For NaCoO2 (R-3m), the pressure is varied until the c-axis lattice thermal conductivity at 300 K comes to 16.47 W/(m K) within 0.30 W/(m K), with each run calculated by PBEsol in VASP 6.6.1. We can run the calculations at 0, 2.5, 5 and 7.5 GPa, and at no other settings.

Starting at 0 GPa, the calculation gives 13.02 W/(m K). Too low at the extreme setting means the remaining settings are all on one side. The next run uses 2.5 GPa and returns 14.76 W/(m K). A straight line through the last two runs reaches the target at about 5.0 GPa. The nearest available setting is 5 GPa, which gives 16.58 W/(m K). Here the result falls within the tolerance around the target 16.47 W/(m K), and the search ends.